The aim is to find the biaxial strain in the (0001) plane at which SrSnB2O6 (R-3) has a maximum zone-centre phonon frequency without LO shift of 1180.4 cm⁻¹ to within 2.0 cm⁻¹. Each run is a PBE calculation in VASP. Only 0, +1, +2 and +3 % can be used as settings for the runs.

A first calculation at 0 % returns 1193.7 cm⁻¹. Too high a value from the first run, made at the outermost setting, leaves one side to search. Running +2 % next yields 1166.9 cm⁻¹. A straight line through the last two runs reaches the target at about +1.0 %. The nearest available setting is +1 %, which gives 1180.5 cm⁻¹. With the result this close to 1180.4 cm⁻¹, within the tolerance, no further runs are needed. The search took three runs.